The task is to find, among 14 crystals of space group Cm, a crystal whose minimum direct gap is 2.509 eV to within 0.100 eV. Each candidate is calculated in turn with PBEsol, using CP2K.

Before starting, we gather the volume per atom of each candidate from earlier calculations in the following table.

```
candidate    volume per atom (Å³)
Ta2O5                        12.5
CsPTeH2O3                    19.3
MgZnO2                       12.1
KPH2SO3                      14.2
LaLu3Y2O9                    13.6
SbAsTe2S                     27.7
RbPTeH2O3                    17.6
SiGe3                        22.8
Lu2AlGaS5O                   19.5
Al2GaSbAs2                   25.4
KPH2SeO3                     14.8
KYHg2Cl8                     33.4
LuIn3O6                      13.4
Al2Ga3InAs6                  24.2
```

Among crystals of space group Cm, earlier results show that the minimum direct gap is mostly smaller when the volume per atom is larger, which gives us a sensible order in which to test the candidates.

Our first choice is RbPTeH2O3. Its minimum direct gap is 2.707 eV.

Since we are above the target, the next candidate should have a larger volume per atom. We choose CsPTeH2O3, whose volume per atom is 19.3 Å³, and get 2.508 eV.

With this result the search is over, because this crystal is the one being sought.